The aim here is a density of 3.256 g/cm³ for KF (rock salt), to within 0.040 g/cm³, by adjusting the pressure. Each trial is a calculation with PBEsol in VASP. It helps to keep in mind that the calculations cover just 0, 5, 10 and 15 GPa, and nothing beyond these settings.

We begin at 0 GPa, which gives 2.578 g/cm³. It is known that pressure raises the density. Because the result obtained so far is too low, the next run uses 5 GPa, and it yields 2.883 g/cm³. A straight line through the last two runs reaches the target at about 11.1 GPa. The nearest available setting is 10 GPa, which gives 3.104 g/cm³. If the result changed in a straight line, the target would lie at about 13.4 GPa. The run at 15 GPa, the nearest available setting, gives 3.283 g/cm³. That result lies within the tolerance, and the search ends here, after four runs.